The task is to find, among 12 crystals that contain indium, a crystal whose effective hole mass is 2.187 mₑ within 0.080 mₑ. Each candidate is calculated in turn with LDA, using SIESTA 5.4.2. All calculations start from structures that had been relaxed with PBEsol. Previous calculations supply the band gap for all candidates. They are collected in the following table.

| candidate | structure | band gap (eV) |
|---|---|---|
| GaIn2P3 | P3m1 | 0.531 |
| Sc2AlInN4 | P2/m | 0.832 |
| Ba3In2O6 | I4/mmm | 0.899 |
| Al3InO6 | R3 | 3.643 |
| YAlGaInO6 | R3 | 2.756 |
| YAl2InN4 | P2/m | 1.252 |
| Ga3In2N5 | R3m | 0.329 |
| Y2Sc2GaInN6 | C2 | 1.006 |
| AlGaInP3 | P3m1 | 1.002 |
| InAlN2 | P3m1 | 1.093 |
| In2CdS4 | I-4 | 1.496 |
| Al2In2SbAsP2 | Pm | 0.364 |

Earlier results for crystals that contain indium show that those with a larger band gap mostly have a larger effective hole mass. This guides the choice of the next candidate.

The first candidate is Al2In2SbAsP2, with an effective hole mass of 0.135 mₑ.

Below the target: the next choice is YAlGaInO6, with a larger band gap of 2.756 eV, giving 2.101 mₑ.

Too low, so we move to a larger band gap. For Al3InO6, with 3.643 eV, the result is 2.224 mₑ.

Its value matches the target of 2.187 mₑ within the tolerance, so this is the crystal we were looking for.